A band gap of 2.106 eV is wanted, within 0.200 eV. The candidates are 13 sheets that contain iodine. Each is calculated in turn, with PBE in CP2K 2026.2.

Earlier calculations give the following values of mean nearest-neighbour distance for the candidates.

```
candidate   mean nearest-neighbour distance (Å)
La2CIBrN                                   2.31
TaIBrO                                     2.34
SnIBr                                      3.11
In2ICl                                     3.03
Rh3IrAs4I4                                 2.58
CaI2                                       3.17
VIBrO                                      2.16
NaInI4                                     2.99
SrIBr                                      3.18
NaGaI4                                     2.88
LuBiI6                                     3.02
RhIr3As4I4                                 2.58
NbIBrO                                     2.29
```

Earlier results for sheets that contain iodine show that those with a larger mean nearest-neighbour distance mostly have a larger band gap. This is used to guide the choice. First, RhIr3As4I4 is calculated. The result is 0.000 eV. The result is too low. A larger mean nearest-neighbour distance is therefore sought. SnIBr is chosen (3.11 Å), and it gives 2.230 eV. The crystal sought has therefore been found.